The question considered here is which of 9 crystals that contain molybdenum reaches a minimum direct gap of 0.629 eV to within 0.090 eV. Calculations in VASP 6.6.1 with r2SCAN+rVV10 address it, candidate by candidate. Prior to these calculations, the crystal structures were relaxed with r2SCAN.

Values of the mean atomic mass, available beforehand for every candidate, are collected in the table below.

```
candidate         mean atomic mass (u)
MgZnMo2O8 (P2)                      34
Hf2WMoO10 (Pm)                      57
AlAgMo2O8 (P2/c)                    38
MoSnS4 (I-4)                        57
CaMoO4 (I4_1/a)                     33
W3MoO12 (Pmm2)                      52
MgCdMo2O8 (P2)                      38
W3MoO12 (Pmmm)                      52
HfMoN2O2 (C2/m)                     56
```

For crystals that contain molybdenum, previous results suggest that the mean atomic mass and the minimum direct gap tend to move in opposite directions: those with a higher mean atomic mass mostly have a smaller minimum direct gap. This serves as a guide in the present search.

As the first candidate, AlAgMo2O8 is calculated, yielding a minimum direct gap of 2.060 eV. The result is above the target, which points to a crystal with a higher mean atomic mass. For W3MoO12 (Pmm2), with a mean atomic mass of 52 u, the value obtained is 0.588 eV. This crystal is therefore the one that was sought, and the search ends after two runs.